## Biaxial strain in the (11-20) plane as a control on the volume per atom of Al2Ga3InP3N3 (P31m)

This section traces a search for the biaxial strain in the (11-20) plane at which the volume per atom of Al2Ga3InP3N3 (P31m) equals 16.202 Å³, within 0.050 Å³, based on PET-MAD-S 1.6 calculations performed in UPET 0.3.1. Calculations are available only at the following settings: -1.5, 0, +1.5 and +3 %.

The first run, at -1.5 %, gives 15.537 Å³.
The current value is too low, and the physics offers a clear guide here: stretching a crystal usually gives it more volume. Following this, the search turns to +1.5 %, where the value is 16.174 Å³.
This meets the target of 16.202 Å³ within the tolerance, which concludes the search after two runs.